Calculations with SevenNet-l3i5 in SevenNet are used to find, among 9 crystals of three elements, a crystal with a maximum zone-centre phonon frequency without LO shift of 236 cm⁻¹, within 10 cm⁻¹. The candidates are treated one at a time. The mean nearest-neighbour distance of each candidate is known from earlier calculations and is listed in the following table.

| candidate | structure | mean nearest-neighbour distance (Å) |
|---|---|---|
| Ni3Pd3Si2 | Pmmm | 2.54 |
| Fe2CoCu | Pmmm | 2.50 |
| TiWN | R3m | 2.10 |
| NiCu4Ag | Pm | 2.52 |
| CuAuSn8 | C222 | 2.83 |
| LiTlAg2 | I4/mmm | 2.99 |
| AlCuAg2 | Pmm2 | 2.73 |
| TiCrN2 | P-6m2 | 2.01 |
| VWN2 | Pmm2 | 2.12 |

For crystals of three elements, previous results suggest that the mean nearest-neighbour distance and the maximum zone-centre phonon frequency without LO shift tend to move in opposite directions: those with a larger mean nearest-neighbour distance mostly have a lower maximum zone-centre phonon frequency without LO shift. This serves as a guide in the present search.

As the first candidate, CuAuSn8 is calculated, yielding a maximum zone-centre phonon frequency without LO shift of 132 cm⁻¹. This value is too low, so a crystal with a smaller mean nearest-neighbour distance is considered next: Ni3Pd3Si2, whose mean nearest-neighbour distance is 2.54 Å. It gives 272 cm⁻¹. The result is above the target, which points to a crystal with a larger mean nearest-neighbour distance. For AlCuAg2, with a mean nearest-neighbour distance of 2.73 Å, the value obtained is 222 cm⁻¹. The search ends here without success. On the basis of the results so far and the rule that directed the search, the wanted crystal would have a mean nearest-neighbour distance between 2.54 Å and 2.73 Å. Among the candidates not yet tried, none lies in this interval. The closest value reached was AlCuAg2's, 222 cm⁻¹.